## Selection of a crystal with a target electron affinity from sheets that contain tellurium

The question addressed here is which of 8 sheets that contain tellurium has an electron affinity of 4.839 eV, within 0.040 eV. The electron affinity is calculated with vdW-DF-cx in SIESTA, one candidate at a time. The crystal structures used here had previously been relaxed with PBE+D3(BJ). The band gap of each candidate is known from earlier calculations and is listed below.

| candidate | form | band gap (eV) |
|---|---|---|
| Sc2Te3 | 2 layers | 0.347 |
| MoTeS | 2 layers | 0.833 |
| Bi2Te2Se | parallel, Te over Se | 0.545 |
| Ga2TeSe | 2 layers | 1.098 |
| BiSbTeSe2 | 2 layers | 0.561 |
| MnBi2Te4 | single layer | 0.792 |
| Sb2Te3 | single layer | 0.846 |
| Bi2Te3 | 2 layers | 0.621 |

In earlier results for sheets that contain tellurium, the band gap and the electron affinity mostly move in opposite directions: a larger band gap goes with a smaller electron affinity. This is used to select candidates.

For Bi2Te2Se, the first candidate, the calculated electron affinity is 4.591 eV.

With the value too low, Sc2Te3 is chosen next for its smaller band gap of 0.347 eV. Its result is 4.846 eV.

The result matches the target of 4.839 eV, so this is the crystal that was looked for.